The pressure at which the lattice parameter a of Ge (Ia-3) reaches 7.05 Å, within 0.01 Å, is sought by calculations with SevenNet-0 in SevenNet 0.13.0. Calculations are available for 0, 1, 2, 3 and 4 GPa only.

At 2 GPa, the first run yields 6.96 Å.

The result is too low, and pressure usually shortens the lattice parameters. The next setting is therefore 0 GPa, for which 7.05 Å is obtained. This result lies within the tolerance, so no further runs are made.